In this exercise we ask at which biaxial strain in the (010) plane the in-plane stress of InAgSn (Cm) reaches 0.64 GPa, within 0.09 GPa. We answer it with PBE calculations in CP2K 2026.2. For this exercise, a calculation can be done at -2, -1, +1 and +2 %, but not in between or beyond these values.

As a starting point we take -1 %, which gives -0.59 GPa. With the result too low, we use a piece of physics: more stretching needs more tensile stress. That puts the next setting at +1 %, and the calculation gives 0.45 GPa. Still short of the target after a step in the right direction. We try +2 %, further on, and get 0.67 GPa. We are within the tolerance now, and the search stops. For the record, interpolation between the runs puts exactly 0.64 GPa at roughly +1.86 %.